# Search among crystals of four elements for a given elastic constant C13

The 12 candidates are crystals of four elements, and the aim is an elastic constant C13 of 77.1 GPa within 4.0 GPa. Calculations use MACE-MPA-0+D3(BJ) in MACE 0.3.16, one candidate per run.

The candidates and their formation energy, taken from earlier calculations:

| candidate | structure | formation energy (eV/atom) |
|---|---|---|
| MgZnGe2O6 | R3 | −2.09 |
| YScAl2N4 | R-3m | −1.55 |
| Na2TlAgO2 | I4mm | −0.94 |
| Cd3Hg3Se5S | P3m1 | −0.39 |
| YScAl2O6 | R3 | −3.40 |
| YBiS2O | P4/nmm | −1.89 |
| BaTi2SnO6 | P4/mmm | −2.86 |
| K2SrH2Br2 | P4/mmm | −1.28 |
| CsRbPb2Br6 | P4/mmm | −1.52 |
| Ba2SrTi3O9 | P3m1 | −3.34 |
| Zn2SiSnO6 | R3 | −2.01 |
| BaHfAl2O6 | P4/mmm | −3.08 |

Previous results for crystals of four elements indicate that a higher formation energy mostly comes with a lower elastic constant C13. Candidates were chosen with this in mind.

The first candidate is Na2TlAgO2, with an elastic constant C13 of 32.7 GPa. Too low. Next comes Zn2SiSnO6, whose formation energy is lower (−2.01 eV/atom). Result: 77.5 GPa. The search is complete after two runs: Zn2SiSnO6 gives 77.5 GPa.